This entry determines the strain along [001] under uniaxial stress at which HfTiO4 (I-4m2) attains a volume per atom of 12.684 Å³, within a tolerance of 0.009 Å³. The calculations use PBEsol and were run in VASP. It should be understood that results can be obtained solely at 0, +1, +2 and +3 %.

At 0 %, the starting point, the result is 12.564 Å³. The next run uses +2 % and gives 12.659 Å³. This setting was chosen because the value so far was too low, and stretching a crystal usually gives it more volume. The last step went in the right direction but not far enough. The next run, at +3 %, gives 12.704 Å³. Although the target of 12.684 Å³ is enclosed by the results for +2 % and +3 %, two neighbouring settings, both miss the tolerance. The best available setting is therefore +3 %, with 12.704 Å³. By linear interpolation, the target would be reached at about +2.6 %.